We seek, among 12 films with (11-20) faces, a crystal whose ionisation energy is 6.04 eV to within 0.05 eV. Each candidate is calculated in turn using PBE+D3 in SIESTA. Before the calculations, each structure was relaxed using PBEsol.

The table lists the band gap of every candidate, taken from earlier calculations.

```
candidate          crystal structure   film  band gap (eV)
Al3AsP2(11-20)                  P3m1  5.9 Å            0.3
In5BiSb4(11-20)                  R3m  4.6 Å            1.1
AlGaInSb3(11-20)                P3m1  4.4 Å            1.3
GaIn3P4(11-20)                   R3m  4.1 Å            1.9
Mg5SeS4(11-20)                   R3m  6.0 Å            3.0
GaBSbAs(11-20)                   R3m  3.8 Å            1.2
Zn5Se2S3(11-20)                  R3m  7.7 Å            2.8
Al4GaSb3P2(11-20)                R3m  8.3 Å            0.8
ZnHgTeSe(11-20)                 P3m1  6.5 Å            1.7
InAlN2(11-20)                   P3m1  9.9 Å            1.1
Ga5AsP4(11-20)                   R3m  5.8 Å            0.3
MgZn3HgS5(11-20)                 R3m  3.9 Å            2.8
```

For films with (11-20) faces, earlier results indicate that the ionisation energy is mostly higher where the band gap is larger. The choice of candidates follows this trend.

The first candidate is InAlN2(11-20). Its ionisation energy comes out as 5.15 eV.

The result falls short of the target. We therefore choose Zn5Se2S3(11-20), whose band gap is larger (2.8 eV), and obtain 6.07 eV.

This crystal is the one sought, and the search ends.